To locate the pressure that brings the lattice parameter a of Si4GeC5 (R3m) to 2.9369 Å (tolerance 0.0005 Å), we carried out a series of GFN1-xTB calculations with tblite 0.8.0. Calculations are available only at the following settings: 0, 0.5, 1 and 1.5 GPa.

The first setting, 0 GPa, gives a value of 2.9405 Å. Because pressure usually shortens the lattice parameters, a value that is too high indicates on which side the target lies. The next run was therefore made at 0.5 GPa and yielded 2.9372 Å. The tolerance is thus satisfied, and the search terminates after two runs.